This run series determines the pressure at which the density of Cd2AsCl (R-3m) reaches 5.9 g/cm³, within 0.1 g/cm³. Each run is a PBE calculation in CP2K. Only the settings 0, 2, 4 and 6 GPa are available for runs.

A first calculation is made at 0 GPa. It returns 5.6 g/cm³. The current value is too low. It is known that pressure raises the density. The search therefore moves to 4 GPa, which gives 6.1 g/cm³. Fitting a straight line to the last two runs gives an estimate of 2.4 GPa. The run is made at 2 GPa, the nearest available setting. The result is 5.8 g/cm³. This value, 5.8 g/cm³ at 2 GPa, lies within the tolerance. The search is complete after three runs.